At which biaxial strain in the (0001) plane does the mean nearest-neighbour distance of WSe2 (P6_3/mmc) come to 2.514 Å, within 0.001 Å? We answer this with GFN1-xTB calculations in tblite. Runs are available at -1, -0.5, 0, +0.5 and +1 % and at no other setting.

At 0 %, the first calculation yields 2.520 Å.

The value so far is too high. Since stretching a crystal usually moves its atoms apart, the search moves to −0.5 %, which gives 2.517 Å.

The linear estimate from the last two runs points to about −1.00 %, so we run at −1 %, the closest available setting. It yields 2.513 Å.

The result lies within the tolerance, which ends the search after three runs.